Setting the density of SiC (wurtzite) through the pressure

At what pressure does the density of SiC (wurtzite) reach 3.333 g/cm³, to within 0.004 g/cm³? This is answered with a series of PET-MAD-S 1.6+D3(BJ) calculations in UPET. The workflow supports runs at the following settings only: 0, 1.5, 3 and 6 GPa.

A first calculation at 0 GPa returns 3.244 g/cm³.
At this point the result is too low. It is known that pressure raises the density, so the search moves to 3 GPa, obtaining 3.290 g/cm³.
Drawing a straight line through the two most recent points suggests about 5.8 GPa. The closest setting that can be used is 6 GPa, yielding 3.334 g/cm³.
This lies within the tolerance, so the search ends.